Selecting films with (10-10) faces by work function

This entry seeks, among 13 films with (10-10) faces, one with a work function of 3.846 eV, within 0.080 eV. The work function is calculated for one candidate at a time with PBEsol in SIESTA 5.4.2.

Each candidate's mean nearest-neighbour distance, taken from earlier calculations, is shown in the following table.

```
candidate          crystal structure                     film  mean nearest-neighbour distance (Å)
CuSe(10-10)                NiAs type                   10.1 Å                                 2.54
Al2In(10-10)               CdI2 type                   13.3 Å                                 2.85
Sc(10-10)                        hcp                   11.4 Å                                 3.11
Pd(10-10)                        hcp                   18.8 Å                                 2.70
RhPb(10-10)                   P6/mmm                   16.4 Å                                 2.76
LiAg3(10-10)                P6_3/mmc                    9.8 Å                                 2.77
Zn3Pb2(10-10)                      –  11 Å, Pb at the surface                                 2.59
MgCd2O3(10-10)                 P-3m1                    8.4 Å                                 2.13
Zn3In2(10-10)                      –  11 Å, In at the surface                                 2.59
Li2MgAu2Sn(10-10)                  –   8 Å, Mg at the surface                                 2.77
Hf(10-10)                          –  11 Å, Hf at the surface                                 3.06
NiCu(10-10)                     R-3m                    4.3 Å                                 2.36
ZrHf3(10-10)                       –  11 Å, Zr at the surface                                 3.09
```

Within films with (10-10) faces, earlier results link a larger mean nearest-neighbour distance to a smaller work function in most cases, which guides the choice of candidates.

The first candidate is Pd(10-10), with a work function of 5.259 eV. Too high a value calls for a larger mean nearest-neighbour distance. The candidate Sc(10-10), with 3.11 Å, is calculated next and gives 2.629 eV. A straight line through the last two results puts the target at a mean nearest-neighbour distance of about 2.92 Å. Of the remaining candidates, Al2In(10-10) comes nearest (2.85 Å) and gives 3.840 eV. The answer is Al2In(10-10), whose result of 3.840 eV meets the target after three runs.